Which biaxial strain in the (0001) plane gives GeSnBi2Te5 (R3m) a mean nearest-neighbour distance of 3.054 Å, to within 0.002 Å? Runs with rev-vdW-DF2 in VASP settle the question. Only the settings -2.4, -1.2, 0, +1.2 and +2.4 % are available for runs.

The search begins at -1.2 %, which gives 3.019 Å. So far the result is too low. We know that stretching a crystal usually moves its atoms apart. This tells us which side to search, and the next run uses 0 %, which gives 3.031 Å. From a linear estimate, the target lies at about +2.3 %. You run the nearest setting, +2.4 %, which gives 3.054 Å. This lies within the tolerance, so the search stops.